We seek the number of layers at which ZrS2 (CdI2 type) has an ionisation energy of 6.548 eV, to within 0.004 eV. The answer comes from rev-vdW-DF2 calculations run in VASP 6.6.1. No settings other than 1, 2, 3 and 5 layers can be run.

Starting at 1 layer, the calculation returns 6.576 eV.

The opening run, at an outermost setting, returned a value above the target. All remaining candidates lie on one side of it. The search continues with 2 layers, which gives 6.555 eV.

Since the last step fell short, the setting is pushed further to 5 layers. The result is 6.472 eV.

The results at 2 layers and 5 layers bracket the target. A run at 3 layers, which lies between them, gives 6.545 eV.

This meets the target of 6.548 eV within the tolerance. Four runs were needed in total.